# The pressure at which Cs2Pb2Br3Cl3 (P-4m2) reaches the wanted lattice parameter c

The aim was a lattice parameter c of 11.361 Å for Cs2Pb2Br3Cl3 (P-4m2), within 0.020 Å, by adjusting the pressure. All runs were PBEsol calculations in the unnamed code. Bear in mind that the only settings available for runs are 0, 1, 2 and 4 GPa.

I started at 0 GPa, which gave 11.516 Å.
So far the value had come out too high. As pressure usually shortens the lattice parameters, the sensible next step was 1 GPa, and that run gave 11.366 Å.
That falls within the tolerance, so no further runs were needed.